## Search among crystals of space group Cmm2 for a target Debye temperature

This section records a search among 14 crystals of space group Cmm2 for one with a Debye temperature of 324.0 K, within 10.0 K. Each candidate was calculated in turn with MACE-MPA-0 in MACE.

The mean atomic mass of each candidate is already known and is listed below.

```
candidate    mean atomic mass (u)
Hf2SiGeO8                      49
Hf2VMoO8                       53
HfTi2NbO8                      41
Al2In2AsP3                     56
LuHf2NbO8                      63
Ba2CaTi3O9                     40
ZrSiSn2O8                      40
TaNbMo2                       116
Mg2TaSb3O12                    44
Ta2ReW3                       183
Zr2TiTa5Si4                   104
ScHf2NbO8                      52
HfTiNb2O8                      45
Al7CoCu4Ir4                    79
```

I relied on a trend seen in earlier results for crystals of space group Cmm2: where the mean atomic mass is higher, the Debye temperature mostly falls. The first candidate is Al2In2AsP3, and its Debye temperature comes out as 347.9 K. Too high, so I looked for a higher mean atomic mass and took LuHf2NbO8 (63 u). The result is 471.3 K. The rule of thumb failed for LuHf2NbO8, whose result moved away from the target. The mean atomic mass is not the only factor, so I went on with the search. Since the result is too high, the next candidate has a higher mean atomic mass. I chose Zr2TiTa5Si4 (104 u), which gives 400.2 K. Since the result is too high, the next candidate has a higher mean atomic mass. I chose TaNbMo2 (116 u), which gives 346.9 K. The result lies above the target, so the next candidate was Ta2ReW3, with a higher mean atomic mass of 183 u. Its result is 327.0 K. This is the crystal sought, with a value that matches 324.0 K within the tolerance.